Search among crystals that contain phosphorus for a target minimum direct gap

The aim was to find which of 10 crystals that contain phosphorus had a minimum direct gap of 7.446 eV, within 0.200 eV. The minimum direct gap was calculated for one candidate at a time with PBE0 in the unnamed plane-wave code. Before these calculations, the structures were relaxed with PBEsol.

The mean atomic mass of each candidate was already known and is listed below.

```
candidate	structure	mean atomic mass (u)
NaCd4P3	R-3m	71
Al7AsP6	Cm	32
Ta2NbPO10	Pmm2	46
Al2AsP	Pm	40
Ga2AsP	Pm	61
AlIn4Sb2P3	R3m	82
In2AsP	Pm	84
Ga7AsP6	Cm	53
KCd4P3	R-3m	73
Sr3P2O8	R-3m	35
```

Among crystals that contain phosphorus, a higher mean atomic mass had mostly gone with a smaller minimum direct gap in earlier results. The search used this as a guide, within crystals that contain phosphorus only.

First, In2AsP was calculated. Its minimum direct gap came out as 1.475 eV. Too low. A lower mean atomic mass was sought, and Sr3P2O8, at 35 u, gave 8.421 eV. From the last two points, a straight line gave about 42 u for the mean atomic mass at the target. Al2AsP, with 40 u, was nearest among those left and gave 2.722 eV. After three runs, no crystal was found. The results and the search rule placed the mean atomic mass of the wanted crystal between 35 u and 40 u, and none of the remaining candidates lay in that interval. The nearest value came from Sr3P2O8, with 8.421 eV.